The task is to find the pressure at which GaN (zinc blende) has a width of the top valence band of 3.80 eV, within 0.01 eV. I use r2SCAN in the unnamed plane-wave code for the calculations. For this exercise, runs are possible at -2, -1, 0, 0.3, 0.7, 1.5, 3, 5, 7.5 and 10 GPa only.

At 0 GPa, the first result is 3.72 eV. This is too low, and one run does not tell me which way to go. So I make a second run at 5 GPa, which gives 3.85 eV.

The linear estimate from the last two runs is about 3.08 GPa. I use 3 GPa, the nearest available setting, which gives 3.80 eV. Close enough: the search finishes here, after three runs in total.

All runs from this section appear in the table below, in the same order as I made them.

| pressure (GPa) | top valence band width (eV) |
|---|---|
| 0 | 3.72 |
| 5 | 3.85 |
| 3 | 3.80 |